The strain normal to the plane of InN (rock salt) is to be brought to 0.7 %, within 0.1 %, by choosing the biaxial strain in the (001) plane. The calculations use GPAW 26.7.0 with RPBE. Calculations can be done at -1.5, -0.75, +0.75 and +1.5 % and at no other setting.

The first run, at +0.75 %, gives -0.7 %.

It is known that a crystal that is stretched in a plane usually gets thinner across it. With the current value too low, the search continues at -1.5 %, which yields 1.5 %.

A straight line through the two latest results crosses the target near -0.68 %. The closest available setting is -0.75 %, and it yields 0.7 %.

With this value the target of 0.7 % is met, and no further run is needed.